To find which of 12 crystals that contain antimony has a maximum zone-centre phonon frequency without LO shift of 397 cm⁻¹ within 10 cm⁻¹, I calculated the maximum zone-centre phonon frequency without LO shift for one candidate at a time with GFN1-xTB in tblite 0.8.0. The bulk modulus of every candidate is available from previous calculations, listed below.

```json
[
  {"candidate": "Ga3SbN4 (Pm)", "bulk modulus (GPa)": 107},
  {"candidate": "Ga4SbAsP2 (Amm2)", "bulk modulus (GPa)": 63},
  {"candidate": "B5SbAsP3 (R3m)", "bulk modulus (GPa)": 154},
  {"candidate": "Al3Ga3SbP5 (P3m1)", "bulk modulus (GPa)": 69},
  {"candidate": "Ga8SbP7 (Cm)", "bulk modulus (GPa)": 66},
  {"candidate": "Mo6SbSe8 (R-3)", "bulk modulus (GPa)": 59},
  {"candidate": "Ga3InSbN3 (Pmm2)", "bulk modulus (GPa)": 94},
  {"candidate": "Al7SbAs2P4 (Cm)", "bulk modulus (GPa)": 70},
  {"candidate": "Al6SbAsP4 (Cm)", "bulk modulus (GPa)": 70},
  {"candidate": "Ga6SbAs2P3 (P3m1)", "bulk modulus (GPa)": 63},
  {"candidate": "Al2Ga2SbP3 (Pm)", "bulk modulus (GPa)": 69},
  {"candidate": "AlGa3SbP3 (Amm2)", "bulk modulus (GPa)": 67}
]
```

For crystals that contain antimony, previous results suggest that the bulk modulus and the maximum zone-centre phonon frequency without LO shift tend to rise together. So a candidate with a higher bulk modulus is likely to have a higher maximum zone-centre phonon frequency without LO shift as well. First up is Ga3InSbN3, with a maximum zone-centre phonon frequency without LO shift of 496 cm⁻¹. Too high. A lower bulk modulus should help, so Al7SbAs2P4 is next, with a bulk modulus of 70 GPa, and it gives 435 cm⁻¹. To bring the value down, the next candidate needs a lower bulk modulus. That is Ga4SbAsP2, with 63 GPa, which gives 299 cm⁻¹. That is too low, so the next candidate should have a higher bulk modulus: Al3Ga3SbP5, with 69 GPa. It gives 458 cm⁻¹. The linear estimate through the last two runs is a bulk modulus near 67 GPa. The best match left is AlGa3SbP3, with 67 GPa, giving 406 cm⁻¹. So this crystal is the one, found after five runs.